We calculate the band gap of ZrHfN2F2 (P-4m2) with PBE in FLEUR at several values of the strain along [110] under uniaxial stress until it equals 3.33 eV within 0.01 eV. Each structure was first relaxed with PBEsol. The available settings are 0, +1, +2 and +3 %, and no others.

A first run at 0 % yields 3.45 eV.

Since the first run, at an end setting, already gave a value that is too high, only one side is left. Next: +2 %, giving 3.33 eV.

This is within the tolerance of the target, so the search ends.